For Sc2GaInN4 (R3m), we search for the biaxial strain in the (0001) plane that yields a volume per atom of 14.0 Å³, allowing a deviation of 0.1 Å³. Each trial is a calculation with PBE in VASP. Runs can be made at -3, -1.5, 0, +1.5 and +3 %, but not at values in between or beyond these.

Starting at 0 %, we obtain 14.3 Å³.

The result up to this point is too high. It is known that stretching a crystal usually gives it more volume, so the setting has to be shifted accordingly, and with -1.5 % the calculation gives 14.0 Å³.

Since this is within the tolerance, no further runs are needed, and the search ends after two runs.